Which of 15 crystals of two elements has a minimum direct gap of 3.551 eV, within a tolerance of 0.300 eV? To answer this, the minimum direct gap is computed for each candidate in turn with PBEsol+D3 in SIESTA. The table below lists the formation energy of every candidate, taken from earlier calculations.

```
candidate     structure  formation energy (eV/atom)
ZnS              P6_3mc                     -0.7987
Al2O3              C2/m                     -3.1161
La2O3             P-3m1                     -3.6087
RbI           CsCl type                     -1.9539
CaF2               Pnnm                     -4.1877
MgF2             rutile                     -3.6334
InSe           P6_3/mmc                     -0.5208
ZnTe             P6_3mc                     -0.1787
CdS            wurtzite                     -0.7161
SnO2             rutile                     -1.6749
Li2Se      antifluorite                     -1.3312
SiC              P6_3mc                     -0.2672
Al2O3              R-3c                     -3.1812
Al2O3               R3m                     -3.0637
SiO2           I4_1/amd                     -2.8513
```

Earlier results for crystals of two elements show that those with a higher formation energy mostly have a smaller minimum direct gap, and this tendency guides the choice of candidates.

Starting with Al2O3 (R3m), the calculated minimum direct gap amounts to 4.165 eV.

Because this value is above the target, the next calculation concerns SiO2, whose formation energy is higher, at -2.8513 eV/atom. It returns 6.702 eV.

The result for SiO2 moved away from the target, contrary to the rule of thumb, which shows that the formation energy does not determine the outcome alone. The search continues nonetheless. As the result is too high, ZnS is chosen next, its formation energy of -0.7987 eV/atom being higher. It produces 2.475 eV.

A linear estimate from the last two results puts the target near a formation energy of -1.3212 eV/atom. Of the candidates still available, Li2Se, at -1.3312 eV/atom, is closest, and its calculation yields 3.549 eV.

This crystal thus satisfies the condition of the search, which ends here.